## Picking one of the crystals of space group P3m1 that contain sulfur by its Young's modulus

We look for a crystal with a Young's modulus of 37 GPa, within 2 GPa. There are 11 crystals of space group P3m1 that contain sulfur to choose from. Each candidate is calculated on its own, with PBEsol in VASP. The table below shows the mean nearest-neighbour distance for each candidate. These values come from earlier calculations.

```
candidate	mean nearest-neighbour distance (Å)
SrHfS3	2.61
Cd2HgTe2S	2.68
Zn6Se5S	2.41
BaHfS3	2.64
CaHfS3	2.59
Sc2CS	2.19
Ge2SnS3	2.64
CuAsS2	2.31
Zn3Cd3SeS5	2.38
Be2HgS3	2.15
HgPb2TeS2	2.74
```

For crystals of space group P3m1 that contain sulfur, earlier results show that a larger mean nearest-neighbour distance mostly goes with a lower Young's modulus. We use this to pick the next candidate.

First we calculate BaHfS3. Its Young's modulus is 61 GPa. Too high. We move to a larger mean nearest-neighbour distance and choose HgPb2TeS2, whose mean nearest-neighbour distance is 2.74 Å. The result is 20 GPa. The linear estimate for the mean nearest-neighbour distance is about 2.70 Å. No crystal left matches it exactly. Cd2HgTe2S comes closest with 2.68 Å and gives 38 GPa. This matches the target of 37 GPa. The search ends here.